# GaMo3 (Pm-3n): density as a function of pressure

The question is at which pressure the density of GaMo3 (Pm-3n) reaches 9.831 g/cm³, within 0.009 g/cm³. Calculations with PBE in GPAW answer it. Only the settings 0, 1.5, 3 and 4.5 GPa are available for runs.

The first run, at 0 GPa, gives 9.706 g/cm³. The result up to now is too low. The relevant fact is that pressure raises the density. This points toward 1.5 GPa. At 1.5 GPa the value is 9.770 g/cm³. A straight line through the two latest points reaches the target at roughly 2.9 GPa. The setting 3 GPa comes closest. The run there gives 9.832 g/cm³. The result matches the target of 9.831 g/cm³ within the tolerance. The search stops after three runs.